Selection among crystals that contain magnesium by band gap

We search 10 crystals that contain magnesium for a band gap of 0.41 eV, allowing a tolerance of 0.04 eV. Each candidate is treated individually with CP2K at the LDA level. The geometries used here were obtained from an earlier relaxation with r2SCAN.

The table below lists the previously known mean atomic mass of each candidate.

| candidate | structure | mean atomic mass (u) |
|---|---|---|
| MgNiO2 | R-3m | 28.75 |
| Mg2Ge | antifluorite | 40.41 |
| MgZr3 | I4/mmm | 74.49 |
| Mg3Al2N4 | C2/c | 20.32 |
| MgZn3CdSe5 | Imm2 | 72.77 |
| MgHgTe2 | P4/mmm | 120.02 |
| Mg3Zn3Cd2O8 | Cm | 38.87 |
| MgMn6GeSn5 | P6mm | 78.47 |
| Mg6Te5Se | Cmmm | 71.90 |
| Mg3Cu3P4 | P-43m | 38.74 |

Among crystals that contain magnesium, previous calculations indicate that a higher mean atomic mass generally accompanies a smaller band gap, and the selection is made accordingly.

For the first candidate, Mg3Al2N4, the calculation yields 2.89 eV. The result being too high, the search proceeds to MgMn6GeSn5, whose mean atomic mass of 78.47 u is higher. It returns 0.00 eV. Drawing a straight line through the last two points, the target corresponds to a mean atomic mass near 70.22 u. Of those left, Mg6Te5Se is closest at 71.90 u, and its result is 0.29 eV. The result being too low, the search proceeds to Mg2Ge, whose mean atomic mass of 40.41 u is lower. It returns 0.40 eV. This identifies the crystal sought, and no further candidates need to be examined.